The question is at which thickness of a film with (100) faces the work function of VO2 (rutile) reaches 5.508 eV, within 0.004 eV. I answered it with RPBE calculations in SIESTA. The structures used here were relaxed beforehand with PBEsol. Settings other than 4.5, 6.8, 9.1 and 11.3 Å cannot be run.

The first setting is 6.8 Å. The result is 5.495 eV. The value is too low. With only one run the direction is unknown, so I tried 4.5 Å, which gives 5.221 eV. Wrong direction. The next run is at 9.1 Å, on the opposite side, and gives 5.506 eV. The result is within the tolerance. The search is finished after three runs.